### Finding the pressure at which InSb (zinc blende) reaches a target band gap

To find the pressure that brings the band gap of InSb (zinc blende) to 0.683 eV (tolerance 0.020 eV), we ran a series of HSE06 calculations in VASP 6.6.1. All calculations were performed on structures relaxed beforehand with r2SCAN. Within this study, runs can be made at 0, 1, 2 and 3 GPa and at no other setting.

Starting from 0 GPa, we obtain 0.293 eV. 1 GPa was tried next, because the first run, made at the end of the range of settings, gave a value that was too low and left candidates on one side only. It gave 0.443 eV.

At 3 GPa, the setting closest to the linear estimate of 2.6 GPa, the result is 0.694 eV. No further settings were tried, as this value falls within the tolerance. The search thus required three runs.